Among 12 crystals that contain indium, one is sought whose effective electron mass equals 0.466 mₑ to within 0.020 mₑ. Calculations with PBE in CP2K are made for a single candidate at a time. Each structure had already been relaxed with PBEsol, and these calculations were performed on the resulting geometries.

The band gap of each candidate is known from earlier calculations and is listed below.

| candidate | structure | band gap (eV) |
|---|---|---|
| Al4In3As4P3 | R3m | 0.9 |
| In2SnO5 | Pnma | 1.1 |
| Al2Ga5InAs8 | Pm | 0.5 |
| ScInN2 | P2/m | 1.6 |
| GaInSn2O6 | R3 | 0.9 |
| Al3InO6 | Pm | 2.0 |
| AlGaIn4As4P2 | P1 | 0.4 |
| AlGa2InO6 | R3 | 2.7 |
| Sc3Ga4InN8 | P1 | 2.2 |
| Sc2Zn2AlInO8 | Cm | 2.1 |
| ScIn2N3 | P-3m1 | 1.2 |
| YInSi2O7 | C2 | 3.7 |

In earlier work on crystals that contain indium, those with a larger band gap were mostly found to have a larger effective electron mass. Candidates are picked with this in mind.

Starting with ScIn2N3 gives an effective electron mass of 0.159 mₑ. Since the result is below the target, Sc2Zn2AlInO8 is chosen next for its larger band gap of 2.1 eV. Its result is 0.291 mₑ. The value falls short of the target, so the next candidate should have a larger band gap. AlGa2InO6, at 2.7 eV, gives 0.255 mₑ. The rule of thumb fails for AlGa2InO6, whose result lies further from the target, so the band gap cannot be all that matters. The search continues from here. With the value below the target, a candidate with a larger band gap is needed, and YInSi2O7 (3.7 eV) gives 0.471 mₑ. With this the search is complete after four runs: this is the crystal required.